Lattice parameter c of FeTe2 (Pnnm) as a function of share of Te replaced by Se

This search seeks the share of Te replaced by Se at which the lattice parameter c of FeTe2 (Pnnm) equals 3.82 Å within 0.01 Å, computed with LDA in CP2K 2026.2. Calculations are available only at 0, 25, 50, 75 and 100 %.

The first run, at 50 %, gives 3.69 Å. Since the result is too low and a single run fixes no direction, 0 % is tried next and gives 3.82 Å. This satisfies the tolerance, and the search is complete after two runs.